**Workflow record: volume per atom of Sc2TeO2 (I4/mmm) controlled by strain along [001] under uniaxial stress**

Runs with PBE in CP2K were made to find the strain along [001] under uniaxial stress at which Sc2TeO2 (I4/mmm) had a volume per atom of 16.248 Å³, within 0.020 Å³. Only the settings -2, -1, 0, +1 and +2 % were available for the runs.

Starting at -2 %, the calculated value was 16.124 Å³.

The run left the value too low. As stretching a crystal usually gives it more volume, the setting was moved to 0 %, and the result was 16.349 Å³.

From the last two runs, a linear estimate placed the target near -0.9 %. The nearest available setting, -1 %, gave 16.235 Å³.

With the result within the tolerance around the target of 16.248 Å³, the search was complete after three runs.

All runs were recorded in the following table in the sequence in which they were made.

```
strain (%),volume per atom (Å³)
-2,16.124
0,16.349
-1,16.235
```